Share of Ge replaced by Sn needed for a given transverse speed of sound in Mg2Ge (antifluorite)

Runs with PBEsol in VASP are used to find the share of Ge replaced by Sn at which Mg2Ge (antifluorite) reaches a transverse speed of sound of 3.124 km/s. A deviation of up to 0.040 km/s is accepted. The runs are limited to 0, 25, 50, 75 and 100 %.

The first run, at 100 %, gives 2.829 km/s.

The first run sat at the edge of the available settings. Its value came out too low. All remaining candidates lie on one side, and 75 % is next. It yields 2.872 km/s.

Not far enough yet. Continuing in the same direction to 50 % gives 3.126 km/s.

This is within the tolerance of the target, 3.124 km/s. The search ends here, after three runs.

An interpolation between the runs puts exactly 3.124 km/s at roughly 50.2 %.

The following table collects every run, in order of execution.

| share replaced (%) | transverse speed of sound (km/s) |
|---|---|
| 100 | 2.829 |
| 75 | 2.872 |
| 50 | 3.126 |